Solution: a crystal among films that contain indium with a set surface energy

Among 8 films that contain indium, we look for one with a surface energy within 0.03 J/m² of 0.41 J/m². Calculations with PET-MAD-S 1.6 in UPET 0.3.1 are run for one candidate at a time.

From earlier calculations we know the mean nearest-neighbour distance of each candidate. These values are collected below.

| candidate | crystal structure | film | mean nearest-neighbour distance (Å) |
|---|---|---|---|
| AlIn2As3(100) | Imm2 | 4.2 Å | 2.470 |
| ScIn2Cu3O6(010) | C2/m | 9.8 Å | 1.892 |
| InCl(100) | Cmcm | 6.4 Å | 2.743 |
| In2BiP(11-20) | R3m | 6.6 Å | 2.644 |
| AlInBi2(11-20) | R-3m | 8.5 Å | 2.890 |
| InGaZnO4(11-20) | R3m | 5.0 Å | 1.934 |
| InAg3(111) | Cu3Au type | 9.8 Å | 2.941 |
| In5As4N(11-20) | R3m | 6.3 Å | 2.474 |

In films that contain indium, as earlier results show, the surface energy is mostly lower where the mean nearest-neighbour distance is larger. This points to which candidate to take.

For the first candidate, InCl(100), the calculation gives 0.22 J/m².

The result is below the target. We therefore turn to a crystal with a smaller mean nearest-neighbour distance, namely In5As4N(11-20) (2.474 Å), and obtain 0.54 J/m².

A linear estimate based on the last two results points to a mean nearest-neighbour distance of about 2.583 Å. We take In2BiP(11-20), whose mean nearest-neighbour distance of 2.644 Å is closest among those left, and get 0.43 J/m².

The search is therefore complete after three runs, and this crystal is the answer.